Using SevenNet-l3i5 in SevenNet, we look for the pressure at which the volume per atom of Tl (hcp) equals 27.549 Å³ to within 0.200 Å³. Keep in mind that calculations are available only at 0, 1.5, 3 and 4.5 GPa, so the answer has to be one of these settings.

The calculation at 0 GPa comes out at 31.250 Å³. So far the result is too high. Recall that pressure lowers the volume per atom. Following that, we try 3 GPa next and obtain 28.469 Å³.

A straight line through the last two runs reaches the target at about 4.0 GPa. The nearest available setting is 4.5 GPa, which gives 27.520 Å³. The target is met within the tolerance, and the search is complete.